I look for the biaxial strain in the (110) plane that gives Ge2SnPb (P-4m2) a mean nearest-neighbour distance of 2.7017 Å, within 0.0006 Å. Method: optB86b-vdW, run in VASP 6.6.1. The available settings are -1.5, -1, -0.5 and 0 %, and nothing in between.

At 0 % the result is 2.7140 Å. I need to correct a value that is too high. Given that stretching a crystal usually moves its atoms apart, the setting to try is −0.5 %. It yields 2.7101 Å. A linear estimate gives about −1.58 %. I take −1.5 %, the nearest setting, and get 2.7021 Å. Done. −1.5 % gives 2.7021 Å, close enough to 2.7017 Å.